Which of 15 crystals of space group Pmm2 has a density of 5.8 g/cm³, within a tolerance of 0.2 g/cm³? To answer this, the density of individual candidates is calculated in turn with LDA in SIESTA 5.4.2. The following table lists the known mean atomic mass of each candidate.

| candidate | mean atomic mass (u) |
|---|---|
| TiNbVMoSi4 | 50 |
| Hf3Ti5Si8 | 62 |
| Ti2PdPtSiGe | 83 |
| AlGaPN | 35 |
| ZnHgTeSe | 118 |
| In3Sb | 117 |
| BaLi4MgSi2 | 31 |
| BeCd2HgSe4 | 94 |
| TaNb3As2P2 | 84 |
| TiMo3Se8 | 81 |
| SiSnC2 | 43 |
| ZrTi2CoSi4 | 45 |
| HfTiCuBi3 | 153 |
| Ga2In2AsP3 | 67 |
| CoNiSiGe | 55 |

For crystals of space group Pmm2, previous results suggest that the mean atomic mass and the density tend to rise together: those with a higher mean atomic mass mostly have a higher density. This serves as a guide in the present search.

The calculation for SiSnC2, taken first, gives 4.8 g/cm³.

This value is too low, so a crystal with a higher mean atomic mass is considered next: Hf3Ti5Si8, whose mean atomic mass is 62 u. It gives 6.9 g/cm³.

Linear estimation from the two latest results indicates a mean atomic mass of about 52 u. Of those remaining, TiNbVMoSi4 (50 u) is the nearest, and it gives 5.9 g/cm³.

This crystal is therefore the one that was sought, and the search ends after three runs.